Calculations with PBE in SIESTA 5.4.2 are carried out at several values of the pressure until the volume per atom of AlIr (CsCl type) lies within 0.02 Å³ of 13.63 Å³. The available runs are limited to the settings 0, 2.5, 5 and 7.5 GPa.

The search begins at 0 GPa, which gives 13.77 Å³.

The value so far is too high. Since pressure lowers the volume per atom, the next setting is 2.5 GPa, which gives 13.63 Å³. This falls within the tolerance of the target, so the search ends.